# Finding a crystal with a set minimum direct gap among crystals that contain gallium

Which of 10 crystals that contain gallium had a minimum direct gap of 1.2 eV, within 0.1 eV? We calculated one candidate after another with LDA in SIESTA 5.4.2. The geometries used here came from an earlier relaxation with r2SCAN. The known mean atomic mass of all candidates is given below.

| candidate | mean atomic mass (u) |
|---|---|
| Al2Ga6AsP7 (P3m1) | 47.75 |
| Ga7BN8 (Pm) | 38.18 |
| Y2GaIn3N6 (Cm) | 56.34 |
| Al4GaP5 (Imm2) | 33.25 |
| AlGa3O6 (R3) | 33.21 |
| GaB2As3 (P3m1) | 52.68 |
| Ga7BP8 (Pm) | 46.67 |
| AlGa3In2N6 (P3m1) | 45.82 |
| GaIn2AsP2 (Cc) | 72.71 |
| ZnGa4CdO8 (F-43m) | 41.76 |

Among crystals that contain gallium, earlier results had shown that the minimum direct gap was mostly smaller where the mean atomic mass was higher. We used this to pick candidates. For the first candidate, Ga7BN8, the minimum direct gap came out as 2.4 eV. Too high: the next choice was GaB2As3, whose mean atomic mass was higher at 52.68 u. The result was 0.7 eV. Following a straight line through the last two points to a mean atomic mass of about 48.42 u, we chose Al2Ga6AsP7 (47.75 u). The result was 1.2 eV. This was the crystal the search had been looking for, found after three runs.